## Searching among crystals of space group Pmn2_1 for a given density

The task is to find, among 17 crystals of space group Pmn2_1, one whose density is 9.7 g/cm³ within 0.2 g/cm³. Candidates are calculated one by one with LDA, using SIESTA. For every candidate the mean atomic mass is known in advance. The values are given below.

| candidate | mean atomic mass (u) |
|---|---|
| NbHN | 35.97 |
| ZrNiSi2 | 51.52 |
| MgPb2S3 | 89.15 |
| CuSnSb | 101.34 |
| HfCo2MoSi2 | 74.75 |
| NbCo2MoSi2 | 60.48 |
| CoPtSiGe | 88.68 |
| WMoSe4 | 99.28 |
| GaInN2 | 53.14 |
| TiNiGe2 | 62.95 |
| Pd2GeSn | 101.05 |
| TaNbCN | 74.97 |
| WSnSe4 | 103.07 |
| ZnSiB2C | 25.42 |
| WMoTe4 | 131.70 |
| WMoS4 | 68.01 |
| AgBiF4 | 65.47 |

Earlier results for crystals of space group Pmn2_1 show that those with a higher mean atomic mass mostly have a higher density. This trend guides the choice of candidates.

We begin with AgBiF4, which gives 8.1 g/cm³.

This is too low, so a crystal with a higher mean atomic mass comes next: CoPtSiGe, with 88.68 u. It gives 10.8 g/cm³.

Fitting a straight line to the last two results gives about 79.22 u as the mean atomic mass for the target. With 74.97 u, TaNbCN is the nearest candidate left, and it comes out at 11.5 g/cm³.

With TaNbCN, the result departs from the target rather than approaching it. This shows that the mean atomic mass is not all that matters, and the search continues. Being too high, the value points to a lower mean atomic mass. Accordingly, WMoS4 (68.01 u) is calculated next, giving 6.6 g/cm³.

Drawing a straight line through the last two points, one expects the target at a mean atomic mass of roughly 72.41 u. The nearest remaining crystal is HfCo2MoSi2, with 74.75 u, which yields 9.7 g/cm³.

The crystal sought is therefore this one, found within the tolerance of the target after five runs.